Here we search for the pressure that gives ZnNiCu2 (P4/mmm) a Fermi velocity of 6.466 ×10⁵ m/s, within 0.008 ×10⁵ m/s, using PBEsol in SIESTA. The choice is limited to 0, 1.5, 3, 4.5 and 6 GPa, the only settings at which runs can be made.

At 0 GPa, the first result is 6.353 ×10⁵ m/s. The first result, taken at an end of the range, was too low. That leaves settings on one side only, so we go on with 1.5 GPa, which yields 6.402 ×10⁵ m/s. From the last two runs, a linear estimate puts the target at about 3.5 GPa. At 3 GPa, the nearest available setting, the result is 6.437 ×10⁵ m/s. A linear estimate from the last two runs points to about 4.2 GPa, so we run at 4.5 GPa, the closest setting, and get 6.466 ×10⁵ m/s. That is close enough to the target of 6.466 ×10⁵ m/s, and we are done after four runs.